I want to know at which biaxial strain in the (0001) plane the volume per atom of WMoS4 (P-6m2) comes to 18.16 Å³, within 0.03 Å³. To find out, I run PET-OMat-S+D3(BJ) calculations in UPET 0.3.1. The settings at which I am able to carry out runs are 0, +0.75, +1.5 and +2.25 %.

I start with a run at 0 % and obtain 17.56 Å³. My result is too low at this point. Since stretching a crystal usually gives it more volume, the next setting should be +0.75 %. It gives 17.77 Å³. Fitting a straight line through the two latest runs, I estimate +2.14 %. At +2.25 %, the closest setting available, the value is 18.18 Å³. That is close enough to the target of 18.16 Å³, and I stop after three runs.

The following table gives all of these runs in the order in which I made them.

```json
[
  {"strain (%)": 0, "volume per atom (Å³)": 17.56},
  {"strain (%)": 0.75, "volume per atom (Å³)": 17.77},
  {"strain (%)": 2.25, "volume per atom (Å³)": 18.18}
]
```